## Finding the strain along [001] under uniaxial stress that gives B8SbAsP6 (Amm2) a chosen band gap

We want the strain along [001] under uniaxial stress at which B8SbAsP6 (Amm2) has a band gap of 0.49 eV, within 0.02 eV. To find it, runs are made with PBEsol in ABINIT 10.8.3. Calculations can be run only at the following settings: -3.6, -2.4, -1.2 and 0 %.

The search starts at 0 %. The result there is 0.93 eV.

With the first setting already at the limit of the range and its result too high, every remaining candidate lies on one side. Next in line is -1.2 %, with a result of 0.85 eV.

The last step helped but did not reach the target. The next run, further along at -2.4 %, gives 0.68 eV.

The last two points, joined by a straight line, reach the target at about -3.7 %. The closest available setting, -3.6 %, gives 0.49 eV.

Since this is close enough to 0.49 eV, the search ends at this point.